### Searching among crystals that contain magnesium for a target minimum direct gap

We want a crystal with a minimum direct gap of 0.961 eV, within 0.090 eV, from a list of 12 crystals that contain magnesium. Method: PBE+D3, program: VASP, one candidate per run. Structures come from an earlier relaxation with PBE.

The candidates with their known mean atomic mass:

```
candidate  structure  mean atomic mass (u)
CaMgS2          R-3m                 32.13
Mg2CdO3        P-3m1                 34.84
Mg2GeSnO6         R3                 33.59
Mg2SnO4         Pbam                 33.05
MgZnO2           R3m                 30.42
MgCdSe2         P3m1                 73.66
MgCdTe2          R3m                 97.98
MgSiO3           R-3                 20.08
MgZn5O6        P-4m2                 37.27
Mg2ZnCdO4       Amm2                 36.30
MgGe2PbN4         Cm                 54.10
MgZnO2        P4/mmm                 30.42
```

Among crystals that contain magnesium, a higher mean atomic mass mostly goes with a smaller minimum direct gap in earlier results. We use that to guide the choice. Run 1 is Mg2ZnCdO4, and the minimum direct gap comes out as 1.538 eV. Since the value exceeds the target, the next candidate is MgZn5O6, whose mean atomic mass is higher at 37.27 u. Its result is 0.939 eV. This one fits 0.961 eV within the tolerance, so the search ends here after two runs.